## A crystal with a chosen ionisation energy among films with (11-20) faces that contain phosphorus

Among 12 films with (11-20) faces that contain phosphorus, which one has an ionisation energy of 5.500 eV to within 0.030 eV? I find out by calculating candidates one by one with HSE06@PBE, in GPAW. The structures used here had been relaxed beforehand with r2SCAN, not with the method of the calculations themselves. Earlier calculations give the following values of band gap for the candidates.

\begin{tabular}{lrrr}
\hline
candidate & crystal structure & film & band gap (eV) \\
\hline
GaInP2(11-20) & P3m1 & 4.0 Å & 2.60 \\
Mg2PCl(11-20) & P-6m2 & 11.2 Å & 2.37 \\
GaAlP2(11-20) & P3m1 & 5.8 Å & 1.92 \\
Ga2AsP(11-20) & R3m & 7.8 Å & 1.78 \\
In3AsP2(11-20) & P3m1 & 6.3 Å & 1.19 \\
Al2SbP(11-20) & P3m1 & 10.2 Å & 1.56 \\
In2AsP(11-20) & R3m & 6.3 Å & 1.12 \\
GaBP2(11-20) & R3m & 7.1 Å & 1.51 \\
InP(11-20) & wurtzite & 4.2 Å & 2.70 \\
Al2AsP(11-20) & R3m & 7.9 Å & 2.00 \\
AlGa2AsP2(11-20) & P3m1 & 5.9 Å & 1.12 \\
AlInSbP(11-20) & R3m & 10.7 Å & 1.39 \\
\hline
\end{tabular}

In earlier results for films with (11-20) faces that contain phosphorus, crystals with a larger band gap mostly had a higher ionisation energy. I rely on this when picking the next candidate.

For Al2AsP(11-20), the first candidate, the result is 5.952 eV.

That is too high, so I turn to a crystal with a smaller band gap: In2AsP(11-20), whose band gap is 1.12 eV. It gives 5.406 eV.

Drawing a straight line through the two latest results, I expect the target at a band gap of roughly 1.27 eV. Among those left, In3AsP2(11-20), at 1.19 eV, is nearest, and I obtain 5.506 eV.

With this result the crystal matches the target, and I stop.